Finding the biaxial strain in the (0001) plane that gives AgAu2Sn (P-6m2) a chosen density

This search looks for the biaxial strain in the (0001) plane that gives AgAu2Sn (P-6m2) a density of 11.74 g/cm³. The tolerance is 0.01 g/cm³. Each run uses r2SCAN in VASP. Only -0.8, 0, +0.8 and +1.6 % can be used. Other settings are not available for runs.

At 0 %, the first calculation gives 11.82 g/cm³. The value so far is too high. It is known that stretching a crystal usually lowers its density. The next setting is therefore +0.8 %. It gives 11.74 g/cm³. The result meets the target of 11.74 g/cm³ within the tolerance. The search stops after two runs.